**The biaxial strain in its plane at which PbI2 (single layer) reaches the wanted electron affinity**

The aim was an electron affinity of 3.833 eV for PbI2 (single layer), within 0.020 eV, by adjusting the biaxial strain in its plane. All runs were PBEsol calculations in GPAW. I should mention that I'm limited to -1, 0, +1 and +2 %, and runs at any other setting aren't possible.

Starting at 0 %, I obtained 3.874 eV.

Too high, then, though from one point there's no telling which way to go. I therefore did a second run at +1 %, which came out at 3.961 eV.

Since the last step took the value further from the target, I switched to -1 %, on the other side, which gave 3.782 eV.

So the search ends without a match. The target, 3.833 eV, falls between the results for the neighbouring settings -1 % and 0 %, and neither is within the tolerance. The closest result is 3.874 eV, for 0 %. On a straight line between the two, the target would be met at about -0.4 %.